The question is which of 11 films that contain arsenic has a work function of 4.70 eV, within 0.04 eV. The work function is calculated with PBE in VASP, one candidate at a time.

The candidates and their mean nearest-neighbour distance, as known from earlier calculations, are set out below.

```
candidate        crystal structure                     film  mean nearest-neighbour distance (Å)
B6As2PN3(10-10)               P31m                    4.5 Å                                 1.62
PtAs2(11-20)             CdI2 type                    7.2 Å                                 2.47
CoAuAs2(10-10)               P-3m1                   10.0 Å                                 2.42
Sc2AlAs3(001)                 Immm                    5.7 Å                                 2.66
Rh3Ge2As(001)                    –  10 Å, As at the surface                                 2.48
AlNiPtAs(100)               Pmn2_1                    5.6 Å                                 2.40
LaNiIrAs2(100)              P4/nmm                    6.5 Å                                 2.54
Mn2As(001)                  P4/nmm                    6.3 Å                                 2.55
BaNi2As2(001)                 C2/m                    7.9 Å                                 2.51
Al5As2N3(100)                I-4m2                    5.3 Å                                 2.04
RuOsAs4(110)                  P2/m                    8.0 Å                                 2.41
```

Earlier results for films that contain arsenic show that those with a larger mean nearest-neighbour distance mostly have a smaller work function, and this trend guided the choice. The first candidate is RuOsAs4(110), whose work function comes out as 4.88 eV. This is too high, so a crystal with a larger mean nearest-neighbour distance is taken next: BaNi2As2(001), with a mean nearest-neighbour distance of 2.51 Å. It gives 4.03 eV. From the last two results, a linear estimate points to a mean nearest-neighbour distance of about 2.43 Å. Among the crystals not yet calculated, CoAuAs2(10-10) lies nearest, at 2.42 Å, and gives 4.70 eV. Its result meets the target of 4.70 eV within the tolerance, which identifies it as the crystal sought.